We want the lattice parameter c of HfWMoN3 (Imm2) to be 11.6889 Å, within 0.0030 Å. The question is which pressure gives this. Calculations with PBEsol in the unnamed code answer it. Only the following settings can be computed: 0, 2.5, 5 and 7.5 GPa.

The first setting is 0 GPa. The value there is 11.7257 Å. We have a value that is too high. It is known that pressure usually shortens the lattice parameters. This points to 2.5 GPa as the next setting. That run gives 11.7039 Å.

A straight line through the last two runs reaches the target at about 4.2 GPa. The nearest setting available is 5 GPa. It gives 11.6887 Å. At 5 GPa we get 11.6887 Å. This is close enough to 11.6889 Å. In total we made three runs.